**Finding a target minimum direct gap among crystals that contain silicon**

Among 8 crystals that contain silicon, one with a minimum direct gap of 2.52 eV, within 0.20 eV, is sought. Calculations use HSE06@PBE in GPAW, for one candidate at a time. All structures were first relaxed with r2SCAN. The calculations here used those structures.

For all candidates, the mean atomic mass is known in advance. It is given below.

| candidate | mean atomic mass (u) |
|---|---|
| SiSn2PbO8 (P2) | 50 |
| SrSi6N8 (Imm2) | 25 |
| Si2SnPbO8 (Imm2) | 43 |
| ZrSiO4 (P2) | 31 |
| HfSi3Ge2N8 (C2) | 37 |
| GeSiC2 (P-4m2) | 31 |
| SiO2 (P4_12_12) | 20 |
| Cd2SiH2O5 (Imm2) | 33 |

The choice follows a trend seen in earlier results for crystals that contain silicon. Those with a higher mean atomic mass mostly have a smaller minimum direct gap.

1. The search begins with HfSi3Ge2N8, which gives a minimum direct gap of 3.47 eV.
2. Since the result is too high, Si2SnPbO8 comes next. Its mean atomic mass of 43 u is higher. The calculation gives 3.09 eV.
3. Too high. The next candidate should have a higher mean atomic mass. SiSn2PbO8, at 50 u, gives 2.60 eV.

This is the crystal that was sought.